Here the task was to find, among 15 crystals that contain aluminium, a crystal with a band gap of 2.836 eV (tolerance 0.200 eV). We worked through them one by one with PBE+D3(BJ) calculations in CP2K. All the crystal structures had been relaxed beforehand with PBE, and those were the structures the calculations used.

We already had the mean atomic mass for each candidate, as the table below shows.

```
candidate	structure	mean atomic mass (u)
BaAl2SiPb	P3m1	85.3
AlInSbN	R3m	69.4
BaSrAl8	C2/m	44.1
Al2O3	C2/m	20.4
Al4Pb	R-3m	63.0
BaSrAl4Ga4	C2/m	61.2
Lu4AlGa3O12	R3	56.4
Al2GaInSb4	P-4m2	90.7
Al8GaInSb10	Cm	80.9
SrAl3Ga	Cmme	47.7
Zn2Al3InO8	Cm	32.5
LaLuAl2O6	R32	46.4
Lu2AlGaO6	R3	54.3
AlF3	Cmcm	21.0
Mg6Al3BS12	Pm	28.3
```

For crystals that contain aluminium, earlier results suggested that when the mean atomic mass was higher, the band gap was mostly smaller. That steered the choice. We picked Lu2AlGaO6 to start with, and it came out at 3.307 eV. Since the result was above the target, we moved to a higher mean atomic mass and took Lu4AlGa3O12 (56.4 u), which gave 3.033 eV. That matched the target of 2.836 eV, and the search ended after two runs.